This section looks at the density of GaAlP2 (P-4m2). We look for the biaxial strain in the (001) plane where it equals 3.189 g/cm³, within 0.006 g/cm³. All runs use PET-OMat-S in UPET. Only the following settings are possible for the runs: -3, -2, -1 and 0 %.

We begin with a run at 0 %. It gives 3.155 g/cm³. The result was too low, so the setting had to change. From physics, stretching a crystal usually lowers its density. This points to -2 %, which gave 3.228 g/cm³. We draw a straight line through the last two results. It meets the target at about -0.9 %. So we run at -1 %, the closest available setting, and get 3.191 g/cm³. This is within the tolerance of the target, so the search ends.

All the runs described above are listed here in order.

```json
[
  {"strain (%)": 0, "density (g/cm³)": 3.155},
  {"strain (%)": -2, "density (g/cm³)": 3.228},
  {"strain (%)": -1, "density (g/cm³)": 3.191}
]
```